Share of Mg replaced by Sn required for a given formation energy of Mg2SiGeN4 (Pc)

Calculations with PBE in VASP determine which share of Mg replaced by Sn brings the formation energy of Mg2SiGeN4 (Pc) to −0.86 eV/atom, within 0.04 eV/atom. The available settings are restricted to 0, 25, 50, 75 and 100 %.

The search starts at 50 %, which gives −0.39 eV/atom. Above target. To find the direction, the next run is made at 75 %, which gives −0.25 eV/atom. Since the result moved away from the target, the search turns to 25 %. It gives −0.61 eV/atom.

The value approached the target but did not reach it. The next setting, 0 %, lies further on and gives −0.88 eV/atom. This is within the tolerance of the target, and the search stops after four runs. Between the runs, the interpolated setting for exactly −0.86 eV/atom is about 1.9 %.